**Search among crystals of space group P-6m2 that contain gallium for a specified mean nearest-neighbour distance**

This search concerns 11 crystals of space group P-6m2 that contain gallium, of which one with a mean nearest-neighbour distance within 0.040 Å of 2.838 Å is to be found. Each candidate is evaluated separately in Quantum ESPRESSO with PBEsol.

The table below lists the candidates together with their mean atomic mass, which is available beforehand.

```
candidate,mean atomic mass (u)
La2GaInNi8,77.7
ScGaCu2O4,38.2
La2AlGaNi8,70.3
La2ZnGaNi8,73.5
MgGa5,62.2
LaGaCd,107.0
LaZnGa,91.3
AlGaIn2Se6,80.0
MnGa2SiO6,31.8
Al2GaInO6,33.5
Ga5Hg,91.5
```

The choice of candidates is guided by earlier results for crystals of space group P-6m2 that contain gallium, in which a higher mean atomic mass mostly goes with a larger mean nearest-neighbour distance.

Starting with ScGaCu2O4, a value of 1.883 Å was obtained. Being below the target, the result points to a higher mean atomic mass. For Ga5Hg (mean atomic mass 91.5 u), the calculation gave 2.927 Å. Joining the last two results by a straight line, the target corresponds to a mean atomic mass of approximately 87.0 u. The calculation for LaZnGa, the nearest remaining candidate at 91.3 u, gave 2.799 Å. With this result inside the tolerance, the search among the crystals was concluded after three runs.